**The elastic constant C33 of crystals that contain aluminium and the search for a target value**

Sought: a crystal among 15 crystals that contain aluminium with an elastic constant C33 of 403.94 GPa, to within 10.00 GPa. Calculations use PET-OMAD-S in UPET, one candidate after another.

Earlier calculations give the volume per atom of each candidate, as listed below.

```
candidate	volume per atom (Å³)
CaAl2GaAs (P3m1)	21.3
AlGaCdTe4 (I-4)	31.5
LaAlSi (I4_1md)	22.3
Al5Sb4As (R3m)	27.8
Y3Al2InN6 (P3m1)	15.0
TiTaAl2 (P4/mmm)	16.0
Al2Cu4Pt (R3m)	13.1
Al3InP4 (R3m)	21.6
YAl2GaN4 (I4/mmm)	10.5
Al2GaIn3N6 (P3m1)	13.1
AlWCN (P3m1)	11.7
Li4Al2CdPd (R3m)	15.1
Al2CuPt (P-3m1)	15.9
AlInSe3 (R-3)	22.8
Al4SbAs3 (I-42m)	24.3
```

For crystals that contain aluminium, earlier results show that the elastic constant C33 is mostly lower when the volume per atom is larger, so the next candidate is chosen with that in mind.

1. Calculated first, LaAlSi gives an elastic constant C33 of 150.48 GPa.
2. The result is too low. Next is YAl2GaN4, whose volume per atom is smaller at 10.5 Å³, and it gives 477.82 GPa.
3. That is too high, so a crystal with a larger volume per atom comes next: Y3Al2InN6, with 15.0 Å³. It gives 258.54 GPa.
4. By a straight line through the last two results, the target lies at a volume per atom of roughly 12.0 Å³. Next is AlWCN (11.7 Å³), with a result of 403.57 GPa.

Its result matches the target of 403.94 GPa within the tolerance, and the search stops after four runs.